## Matching a wanted maximum zone-centre phonon frequency without LO shift within crystals that contain zirconium

PET-OMat-S calculations in UPET, one candidate at a time, seek a maximum zone-centre phonon frequency without LO shift of 515.4 cm⁻¹ (within 20.0 cm⁻¹) among 10 crystals that contain zirconium. The mean nearest-neighbour distance of each candidate is known from earlier calculations:

| candidate | structure | mean nearest-neighbour distance (Å) |
|---|---|---|
| ZrTaC2 | R-3m | 2.27 |
| BaZrPt4 | F-43m | 2.90 |
| ZrW2Mo | P2/m | 2.77 |
| ZrTiSi2 | Pmn2_1 | 2.54 |
| ZrHf3N4 | R-3m | 2.26 |
| ZrMoH | Amm2 | 2.03 |
| ZrPd | CsCl type | 2.90 |
| Zr2ZnAl2Ni | C2/m | 2.58 |
| Zr3HfC3N | R3m | 2.31 |
| ZrHf3Ti2N6 | C2/m | 2.21 |

Among crystals that contain zirconium, those with a larger mean nearest-neighbour distance have mostly had a lower maximum zone-centre phonon frequency without LO shift in earlier results, and the choice of candidates follows this. ZrHf3Ti2N6 comes first and gives 554.7 cm⁻¹. The result is too high, so ZrHf3N4 follows, with a larger mean nearest-neighbour distance of 2.26 Å. It yields 512.4 cm⁻¹. With the result inside the tolerance of the target, this crystal is the one sought. The search took two runs.